Tuning the minimum direct gap of WMoSe2S2 (P3m1) by biaxial strain in the (0001) plane

For WMoSe2S2 (P3m1), we search for the biaxial strain in the (0001) plane that gives a minimum direct gap of 1.001 eV within 0.030 eV. The runs use GFN1-xTB in tblite. Calculations are available only at -2.4, -1.2, 0, +1.2 and +2.4 %.

Run one uses 0 % and gives 1.241 eV.

This is too high. One run does not show which way to go. A second run at -1.2 % gives 1.378 eV.

A straight line through the last two points meets the target near +2.1 %. We take +2.4 %, the nearest setting, which gives 1.012 eV.

This is within the tolerance of the target, so the search stops.

All runs described above are listed below in order.

```
strain (%)  minimum direct gap (eV)
0                             1.241
-1.2                          1.378
2.4                           1.012
```